### Finding the share of Sb replaced by As that gives Mg3Sb2 (P-3m1) a chosen band gap

Here we search for the share of Sb replaced by As that brings the band gap of Mg3Sb2 (P-3m1) to 0.41 eV, to within 0.03 eV. Each trial is a calculation with PBE in VASP. Only 25, 50, 75 and 100 % are available as settings for the runs, and any answer must be chosen from among them.

At 25 %, the starting point of the search, the result is 0.20 eV.

Since the first run sat at the edge of the available settings and its value was too low, all remaining candidates lie on one side. Of these, 50 % comes next, and it gives 0.41 eV.

This is close enough to 0.41 eV to count as a match, so no further runs are needed. In total we made two runs.